Calculations with PBE in CP2K 2026.2 are used to search 9 films that contain lithium. The target is an electron affinity of 2.9 eV, with a tolerance of 0.1 eV. One candidate is calculated at a time. Before these calculations, all structures were relaxed with PBEsol. The table below gives the band gap of each candidate, taken from earlier calculations.

| candidate | crystal structure | film | band gap (eV) |
|---|---|---|---|
| LiNbO3(0001) | R-3 | 9.5 Å | 4.054 |
| BaLiTeF(100) | P4/nmm | 4.5 Å | 2.161 |
| LiAgCl2(10-10) | R-3m | 5.4 Å | 2.598 |
| Li2BrCl(11-20) | P3m1 | 16.0 Å | 5.213 |
| LiBiO3(11-20) | R-3c | 8.1 Å | 0.149 |
| LiBr(10-10) | wurtzite | 3.6 Å | 5.361 |
| Li4BrCl3(010) | C2/m | 9.1 Å | 4.742 |
| LiGeBO4(100) | I-4 | 9.0 Å | 3.343 |
| Li3P(10-10) | P6_3/mmc | 10.9 Å | 0.372 |

We draw on earlier results for films that contain lithium. In these, a larger band gap usually comes with a smaller electron affinity. The search is guided accordingly.

We begin with Li4BrCl3(010). The result is 1.8 eV.

The result lies below the target. We therefore turn to a crystal with a smaller band gap: LiGeBO4(100), at 3.343 eV. Its value is 3.9 eV.

The last two results define a straight line. It reaches the target at a band gap of about 4.009 eV. Among those left, LiNbO3(0001) is closest, at 4.054 eV, and gives 2.9 eV.

The search is complete after three runs. This is the crystal sought.